Looking among point defects in crystals that contain selenium for a given change in volume per atom

Among 9 point defects in crystals that contain selenium, I want the one whose change in volume per atom comes to -2.06 % within 0.10 %. The change in volume per atom is calculated with PBE+D3(BJ) in VASP 6.6.1, candidate by candidate. From earlier calculations I already have the distance to the site's neighbours of each candidate:

```
candidate,crystal structure,defect,mean distance to neighbours (Å)
TaMoSe4,P-6m2,"Nb-doped, cell of 24 atoms",2.59
PtSnSe2S2,Pm,"Br-doped, cell of 24 atoms",2.86
TiMoSe4,P-6m2,"Bi-doped, cell of 24 atoms",2.79
Al2SeS,P-6m2,"Sb-doped, cell of 32 atoms",2.68
Mo2Se3S,Pmn2_1,"Cl-doped, cell of 24 atoms",2.50
TaWSe3S,P3m1,"Sb-doped, cell of 24 atoms",2.74
In2SeS,P-6m2,6.25% Zn,2.45
PtSnSe3S,P3m1,"Bi-doped, cell of 24 atoms",2.95
W4Se7S,P3m1,"Bi-doped, cell of 36 atoms",2.89
```

For point defects in crystals that contain selenium, earlier results suggest that the change in volume per atom is mostly larger where the distance to the site's neighbours is larger. I pick candidates on that basis. First candidate: Cl-doped Mo2Se3S. Its change in volume per atom comes out as -0.88 %. Too high. I switch to a smaller distance to the site's neighbours, choosing In2SeS with 6.25% Zn at 2.45 Å: -2.05 %. This is the crystal I was looking for, and the search ends after two runs.